The task for ZrTiO4 (Pmma) is to find the biaxial strain in the (001) plane that brings its density to 4.459 g/cm³, within 0.006 g/cm³, using AM05 calculations in SIESTA 5.4.2. Runs can be done at -4.5, -3, -1.5 and 0 % only.

At 0 %, the first calculation returns 4.378 g/cm³. Result too low at this point. It is known that stretching a crystal usually lowers its density. Following that, -3 % was tried and gave 4.461 g/cm³. That is within tolerance, so the search stops here. Exactly 4.459 g/cm³ would correspond to about -2.93 %, interpolated between runs.